Which of the crystals that contain iron has the wanted band gap

The task is to find a crystal with a band gap of 2.97 eV, within 0.09 eV, among 11 crystals that contain iron. Each candidate is calculated separately with mBJ in VASP 6.6.1. The calculations start from structures relaxed with another method, PBEsol.

The table below lists the mean atomic masses of the candidates, which are already known.

| candidate | mean atomic mass (u) |
|---|---|
| MgZnFeH6 (F-43m) | 16.8 |
| Cs2NaFeF6 (Fm-3m) | 45.9 |
| LaScFeBiO6 (R3) | 54.5 |
| K2FeO4 (Cmcm) | 28.3 |
| NaFeSe2 (P4_12_12) | 59.2 |
| FePO3 (R3m) | 27.0 |
| AlFeBi2O6 (R3) | 59.7 |
| Fe3RuSi4 (R3) | 47.6 |
| FeSeS (Pmn2_1) | 55.6 |
| LiFeS2O8 (C2/m) | 21.2 |
| MgFeF4 (Cmmm) | 26.0 |

Among crystals that contain iron, a higher mean atomic mass has in earlier results mostly gone together with a smaller band gap. The search draws on this tendency.

1. We begin with MgZnFeH6, which gives 3.14 eV.
2. Too high a result points to a crystal with a higher mean atomic mass. The choice is MgFeF4, with 26.0 u. It yields 2.96 eV.

The tolerance is satisfied. The search ends with this crystal.